Target shear modulus among crystals that contain gallium

The shear modulus was to come to 33.74 GPa, within 2.00 GPa, for one of 12 crystals that contain gallium. The candidates were calculated singly with MACE-MPA-0 in MACE 0.3.16.

The table below lists the volume per atom of each candidate, taken from earlier calculations.

| candidate | structure | volume per atom (Å³) |
|---|---|---|
| Al2Ga3InP3N3 | P31m | 15.998 |
| GaInCu2O4 | P-6m2 | 12.950 |
| Sc3Ga2N5 | C2/m | 10.762 |
| GaB2As2P | P3m1 | 15.878 |
| Ga7As3P4 | R3m | 22.028 |
| Al2GaBAs4 | Pmm2 | 21.062 |
| Ga3InSbAs2P | Pmm2 | 25.809 |
| Ta12GaGe3 | Fm-3 | 16.626 |
| Al2Ga2Sb3P | Amm2 | 27.339 |
| Al2GaAs3 | Cm | 23.474 |
| Ga5As4P | Cm | 23.042 |
| Al5Ga5P2C6 | P3m1 | 13.712 |

For crystals that contain gallium, a larger volume per atom had mostly gone with a lower shear modulus in earlier results, and this was used to decide which candidate to try.

For Al2Ga2Sb3P, the first candidate, the shear modulus came out as 27.35 GPa. Since the value fell short of the target, Ga3InSbAs2P, with its smaller volume per atom of 25.809 Å³, was taken next, giving 28.55 GPa. By a straight line through the last two points, the target lay at a volume per atom of about 19.192 Å³. Among the remaining candidates Al2GaBAs4 was nearest (21.062 Å³) and gave 34.28 GPa. That result was within the tolerance, and the search among the crystals ended with this one.